The question is which biaxial strain in its plane brings the band gap of GaIn5Se6 (single layer) to 1.13 eV, within 0.04 eV. Calculations with PBE in GPAW answer it. The available settings are 0, +1.2, +2.4 and +4.8 %. No others can be run.

First setting: 0 %. Result: 1.46 eV. The first setting lay at the edge of the range. The resulting value was too high. The search could only continue in one direction. It continued with +2.4 %. The value there is 1.06 eV. The target is bracketed by 0 % and +2.4 %. The setting +1.2 % sits between them and gives 1.26 eV. The search ends without a match. The target of 1.13 eV lies between the results for +1.2 % and +2.4 %. Both results fall outside the tolerance. +2.4 % comes closest, with 1.06 eV. Linear interpolation puts the target at about +2.0 %.

For reference, each run from the steps above is listed here in sequence.

| strain (%) | band gap (eV) |
|---|---|
| 0 | 1.46 |
| 2.4 | 1.06 |
| 1.2 | 1.26 |